The goal is a longitudinal speed of sound of 4.3 km/s, within 0.1 km/s, among 11 crystals that contain zinc. Each candidate is calculated in turn, using PET-OMAD-S in UPET. For guidance, the known mean atomic mass of every candidate is listed here.

| candidate | mean atomic mass (u) |
|---|---|
| ZnO (rock salt) | 40.7 |
| ZrZnCu2 (Heusler) | 70.9 |
| MgZnAu6 (P4/mmm) | 158.9 |
| Zn4CdS5 (I-4m2) | 53.4 |
| MgZnTe2 (P3m1) | 86.2 |
| MgZnCdTe3 (P3m1) | 97.5 |
| Zn4TeSe2S (Cm) | 72.4 |
| ZnAl4CdSe8 (C2) | 65.5 |
| MgZnAg6 (P4/mmm) | 92.1 |
| MgZnO2 (P-4m2) | 30.4 |
| CaZn5 (P6/mmm) | 61.2 |

For crystals that contain zinc, earlier results mostly pair a higher mean atomic mass with a lower longitudinal speed of sound. Candidates are picked with this in mind.

We start with MgZnO2, which gives 6.6 km/s.

With the result too high, we turn to MgZnCdTe3, which has a higher mean atomic mass (97.5 u). Result: 3.4 km/s.

A linear estimate based on the last two results gives a mean atomic mass of about 78.6 u. Of the remaining crystals, Zn4TeSe2S is closest at 72.4 u, and its result is 4.3 km/s.

That matches the target of 4.3 km/s, and the search among crystals stops here.